## A crystal with a chosen electron affinity among films with (001) faces

Among 15 films with (001) faces, which one has an electron affinity of 3.849 eV to within 0.200 eV? I find out by calculating candidates one by one with PBE, in Quantum ESPRESSO 7.5. Before these calculations I relaxed the crystal structures with a different method, PBEsol. I list the band gap of each candidate as found in earlier calculations.

```
candidate     crystal structure                     film  band gap (eV)
LuN(001)              rock salt                   14.1 Å          0.165
LiAlO2(001)            P4_12_12                    4.7 Å          3.537
Sr4H7F(001)                   –   14 Å, F at the surface          2.967
SnO2(001)                     –    8 Å, O at the surface          0.762
GeO2(001)                rutile                    5.8 Å          2.332
SiGeO4(001)              P2_1/c                    4.7 Å          4.331
ZnO(001)              rock salt                   17.1 Å          0.875
HfGeO4(001)                P2/c                    9.9 Å          2.638
CsCl(001)             rock salt                   13.8 Å          4.748
LiMgN(001)                 Pnma                   12.5 Å          0.461
NaCl(001)             rock salt                   14.0 Å          5.105
CdS(001)              rock salt                    5.4 Å          0.926
Sr4H7Br(001)                  –  14 Å, Br at the surface          3.280
Si(001)                 diamond         10.9 Å, H-capped          1.188
TiGeO4(001)             P-42_1m                   17.6 Å          1.567
```

Earlier results for films with (001) faces show that those with a larger band gap mostly have a smaller electron affinity, and I use this to guide the choice.

GeO2(001) comes first and gives 5.826 eV. The value exceeds the target. Next comes SiGeO4(001), with a larger band gap of 4.331 eV, and it gives 3.862 eV. The search is complete after two runs, since this is the crystal sought.